The share of Zr replaced by Ti at which the density of YZr2Hf (Pmm2) reaches 7.266 g/cm³, within 0.040 g/cm³, is sought by calculations with AM05 in SIESTA 5.4.2. Runs are possible only at the following settings: 0, 25, 50, 75 and 100 %.

The first run, at 25 %, gives 7.642 g/cm³. This is too high, and one run does not show which way to go, so a second run is made at 50 %. It gives 7.461 g/cm³. A linear estimate from the last two runs places the target at about 77 %. The run is made at 75 %, the nearest available setting, and gives 7.271 g/cm³. This is within the tolerance, and the search ends after three runs.

All runs are reported below in the sequence in which they were performed.

| share replaced (%) | density (g/cm³) |
|---|---|
| 25 | 7.642 |
| 50 | 7.461 |
| 75 | 7.271 |